**Searching films with (010) faces for a wanted surface energy**

The task is to find which of 16 films with (010) faces has a surface energy of 0.969 J/m², within 0.060 J/m². For this, the surface energy of one candidate after another is calculated with r2SCAN, using VASP 6.6.1. Earlier calculations have provided the mean nearest-neighbour distance of all candidates. They are collected in the following table.

```
candidate         crystal structure    film  mean nearest-neighbour distance (Å)
ZnCdHgTe3(010)                 Imm2   4.5 Å                               2.6779
CsBaI3(010)                    Pnma   7.9 Å                               3.4646
AlIn2As3(010)                  Imm2   6.3 Å                               2.5392
ZrHf3N4(010)                   C2/m   4.8 Å                               2.1817
AlGa2InP4(010)                   Cm   5.9 Å                               2.3515
ZrGeO4(010)                  P2_1/c   4.7 Å                               1.8570
Zn2CdHg3Te6(010)                 Cm  13.4 Å                               2.6957
Al3AsP2(010)                   Imm2  17.6 Å                               2.3638
Al3CoNiCu(010)                 Amm2   8.2 Å                               2.4416
ScAlN2(010)                      Cm  15.2 Å                               1.9128
V2O5(010)                      Pmmn  17.4 Å                               1.6977
HfSnO4(010)                  P2_1/c   9.6 Å                               2.0070
BaCl2(010)                     Pnma   4.7 Å                               3.0449
Ag2Pd3Sn(010)                  C2/m   8.3 Å                               2.7401
Cu2GeSe3(010)                  Imm2  17.5 Å                               2.3611
Al3Ga2P5(010)                    Cm   7.7 Å                               2.3277
```

Among films with (010) faces, a larger mean nearest-neighbour distance has mostly been found together with a lower surface energy in earlier results. The search is guided by this rule.

The first candidate is ZrGeO4(010), for which a surface energy of 1.177 J/m² is obtained.

The result lies above the target. For this reason HfSnO4(010) is taken next, as its mean nearest-neighbour distance is larger (2.0070 Å). A value of 1.530 J/m² is obtained.

The rule of thumb does not hold for HfSnO4(010): its result has moved away from the target. Other factors besides mean nearest-neighbour distance must play a part, and the search is continued. A larger mean nearest-neighbour distance should bring the value down, so AlGa2InP4(010) is chosen, with 2.3515 Å. Its result is 0.826 J/m².

If a straight line is drawn through the last two results, the target is expected at a mean nearest-neighbour distance of about 2.2815 Å. The closest candidate left is Al3Ga2P5(010) (2.3277 Å), for which 0.983 J/m² is obtained.

This result lies within the tolerance, and the search among the crystals is stopped here after four runs.